## Screening crystals that contain lead for a target mean nearest-neighbour distance

Which of 11 crystals that contain lead has a mean nearest-neighbour distance of 2.98 Å within 0.04 Å? The mean nearest-neighbour distance is calculated with PET-OMAD-S in UPET, one candidate at a time.

The mean atomic mass of each candidate is already known:

```
candidate,structure,mean atomic mass (u)
Sn3PbO8,Immm,58
Si3Ge4Pb,Pmm2,73
Ge7Sn3Pb2,Cm,107
CaPb3Te4,Pm-3m,147
HgPbAsBr,R3m,141
SnPbSeS,P3m1,109
Hf3Pb3N8,Imm2,91
CsRbPb2Br6,P4/mmm,111
Pb4TeSe3,C2/m,149
ZrTi2PbS6,P4/mmm,59
Si14GePb,P-42m,42
```

Since earlier results for crystals that contain lead show that a higher mean atomic mass mostly goes with a larger mean nearest-neighbour distance, the choice follows this trend.

For the first candidate, Sn3PbO8, the mean nearest-neighbour distance is 2.08 Å. Since the result is too low, we turn to a higher mean atomic mass and take CaPb3Te4 (147 u). It gives 3.21 Å. A linear estimate from the last two results places the target at a mean atomic mass of about 129 u. The closest remaining candidate is HgPbAsBr, at 141 u, which gives 2.66 Å. The search ended with no match. The guiding rule and the results so far place the mean atomic mass of the wanted crystal between 141 u and 147 u. No untried candidate lies in this interval. Closest result: CaPb3Te4, with 3.21 Å.